The aim was to find the biaxial strain in the (0001) plane that brings the minimum direct gap of Si9SnC2 (P3) to 1.788 eV, within a tolerance of 0.008 eV, on the basis of HSE06@PBE calculations carried out in GPAW. The crystal structures used in these calculations had previously been relaxed at the PBE level. Runs can be carried out only at -2, -1, 0, +1 and +2 %, with no intermediate settings.

The search starts at 0 % with a result of 1.753 eV. Being too low, this value called for a second run to establish the direction, and at +2 % we find 1.789 eV. With this result inside the tolerance, the search stops, having taken two runs in total.